Using Quantum ESPRESSO 7.5 with PBEsol, I determine at which biaxial strain in the (001) plane the minimum direct gap of SiGeSn2O8 (Pmmm) is 1.24 eV, to within 0.02 eV. The protocol allows runs at -1, -0.5, 0, +0.5 and +1 % and at no other settings.

Run 1 is at 0 %. It gives 1.08 eV. This is too low. With only one run, I cannot tell which way to go, so I try -0.5 % next. It gives 1.16 eV. From a straight line through the last two results, I expect the target near -1.00 %. At -1 %, the nearest setting I can use, the result is 1.24 eV. The result lies within the tolerance. I end the search after three runs.